**CaZn2Cu3 (Cmmm): tuning the density through the biaxial strain in the (010) plane**

The task is to find the biaxial strain in the (010) plane that brings the density of CaZn2Cu3 (Cmmm) to 6.496 g/cm³, within 0.009 g/cm³. Each run is a calculation with PET-MAD-S 1.6 in UPET 0.3.1. Runs are possible at -3, -2, -1 and 0 %, and at no other setting.

The first setting is 0 %. It gives 6.434 g/cm³.
So far the result is too low. It is known that stretching a crystal usually lowers its density. The search therefore moves to -1 %. The value there is 6.495 g/cm³.
The result is close enough to 6.496 g/cm³. The search is complete after two runs.